The lattice parameter b of AlGaInAs3 (Pm) is to be brought to 4.1247 Å, within 0.0200 Å, by choosing the share of As replaced by Sb. PET-OMat-S+D3(BJ) calculations in UPET 0.3.1 are used. The possible settings are 0, 33.3, 66.7, 83.3 and 100 %. Values between them were not calculated.

The first run, at 100 %, gives 4.4370 Å. A result that is too high at an extreme setting leaves settings on one side only. The search therefore continued with 66.7 %. This run gave 4.3205 Å. A linear estimate from the last two runs puts the target near 11 %. The closest setting is 0 %, which gives 4.1127 Å. This is within the tolerance, and the search ended.